To find which of 11 crystals of space group I-4 has a density of 3.838 g/cm³ within 0.090 g/cm³, I calculated the candidates one by one with PET-MAD-S 1.6+D3(BJ) in UPET 0.3.1. The following table lists the mean atomic mass of each candidate, which was known before the search.

```
candidate   mean atomic mass (u)
GaInAg2Te4                   114
MgAg2SnTe4                   109
CsAs4F13                      38
GeSnTe4                      117
GaInCu2Te4                   103
Al5AsN4                       27
Ga2CuAgSe4                    78
Li2LuYF8                      36
Si4GeC5                       25
Cd2SiGeAs4                    78
AlAsS4                        38
```

Earlier results for crystals of space group I-4 show that those with a higher mean atomic mass mostly have a higher density. I used this to guide the choice of the next candidate.

The density of Li2LuYF8, the first candidate, is 5.160 g/cm³. Since the result exceeds the target, the next candidate has a lower mean atomic mass. I took Si4GeC5 (25 u) and obtained 3.858 g/cm³. The search therefore ends here, with this crystal as the one sought.